The task is to find which of 11 films with (100) faces has an electron affinity of 4.71 eV, give or take 0.07 eV. Each candidate is calculated in turn with PBE, using Quantum ESPRESSO 7.5.

Previous calculations have established the band gap of every candidate. These values are collected in the following table.

| candidate | crystal structure | film | band gap (eV) |
|---|---|---|---|
| Ga2InN3(100) | Cmc2_1 | 10.0 Å | 1.19 |
| Cd3TeSeS(100) | Imm2 | 6.6 Å | 1.20 |
| InAlN2(100) | Pna2_1 | 11.5 Å | 0.91 |
| SrCaTi2O6(100) | I-42m | 10.9 Å | 2.62 |
| CdPb2As2(100) | Cmc2_1 | 6.7 Å | 0.21 |
| GeSnO4(100) | Pmn2_1 | 7.7 Å | 0.40 |
| Zn5TeSe4(100) | I-4m2 | 8.3 Å | 1.54 |
| SiGe2(100) | I-4m2 | 6.0 Å, H-capped | 1.47 |
| Rb2S3(100) | Cmc2_1 | 3.8 Å | 1.56 |
| AlGa3BP5(100) | – | 9 Å, B at the surface | 0.88 |
| Al5AsP3N(100) | – | 8 Å, N at the surface | 1.26 |

The choice of candidates is guided by what earlier results show for films with (100) faces: a larger band gap usually comes with a smaller electron affinity. The first candidate is GeSnO4(100), whose electron affinity comes out at 6.26 eV. The result is above the target. Turning to a crystal with a larger band gap, we pick SiGe2(100) (1.47 eV) and get 3.23 eV. Following a straight line through the latest pair of results gives a band gap of about 0.95 eV. At 0.91 eV, InAlN2(100) is the closest candidate left, and it gives 4.32 eV. A linear estimate from the two latest results suggests a band gap of roughly 0.71 eV. Among those not yet tried, AlGa3BP5(100) is nearest, with 0.88 eV. Its result is 4.60 eV. After four runs, the search comes up empty. The results point to a band gap somewhere between 0.40 eV and 0.88 eV for the wanted crystal, but no remaining candidate has one there. The nearest was AlGa3BP5(100), at 4.60 eV.